We want the thickness of a film with (001) faces at which TiN (rock salt) has a work function of 2.416 eV, give or take 0.020 eV. To find it we run AM05 calculations with SIESTA. The geometries used here come from an earlier relaxation with PBE. Now, runs can be done at 4.3, 8.5, 12.8 and 17 Å, but not at any other setting.

The first run is at 17 Å, and it comes out at 2.835 eV.

The first run lay at the limit of the available settings, and its value is too high. Of the settings left, 8.5 Å is taken next. The result is 2.684 eV.

The last step helped but fell short, so the next run is at 4.3 Å, further along. It gives 2.420 eV.

So we have hit the target of 2.416 eV within the tolerance, and it took three runs in total.

If you want the whole sequence at a glance, every run so far is in the table below, in the order it was made.

```
thickness (Å),work function (eV)
17,2.835
8.5,2.684
4.3,2.420
```